**Screening crystals that contain indium by their mean nearest-neighbour distance**

In this example we ask which of 12 crystals that contain indium has a mean nearest-neighbour distance of 2.601 Å, within 0.030 Å. The mean nearest-neighbour distance is calculated for one candidate at a time, using PBEsol in VASP. Before we begin, we collect the known values of mean atomic mass for all candidates in a table.

```
candidate          mean atomic mass (u)
Y2ScAlInN5 (Imm2)                 43.46
InCu4Bi (F-43m)                   96.33
In5BP3N3 (Cm)                     59.99
HfInCu2 (Heusler)                105.10
Sc2AlInN4 (P2/m)                  35.97
BaIn2CoAg (I4mm)                 106.75
InAu2Sb3 (Imm2)                  145.67
In4C3N (Pm-3m)                    63.66
Sc6InN7 (R-3m)                    34.47
InPSe2S2 (C2)                     61.31
Al4GaInN6 (P1)                    31.38
AlGa4InN6 (Cmmm)                  42.06
```

Earlier results for crystals that contain indium show that those with a higher mean atomic mass mostly have a larger mean nearest-neighbour distance. We use this trend to guide our choice.

For the first run we choose Al4GaInN6, and obtain 1.914 Å.

The result lies below the target. We therefore turn to BaIn2CoAg, which has a higher mean atomic mass of 106.75 u, and obtain 2.756 Å.

If we draw a straight line through the last two results, we expect the target near a mean atomic mass of 92.88 u. The closest remaining crystal is InCu4Bi (96.33 u), which yields 2.692 Å.

This is too high, so we next choose a crystal with a lower mean atomic mass: In4C3N, whose mean atomic mass is 63.66 u. It gives 2.369 Å.

At this point the search has no crystal to propose. With 2.601 Å as the goal, the results so far and the rule we followed indicate a mean atomic mass between 63.66 u and 96.33 u for the wanted crystal. None of the remaining candidates has a value in that range. For reference, the closest result was that of InCu4Bi, at 2.692 Å.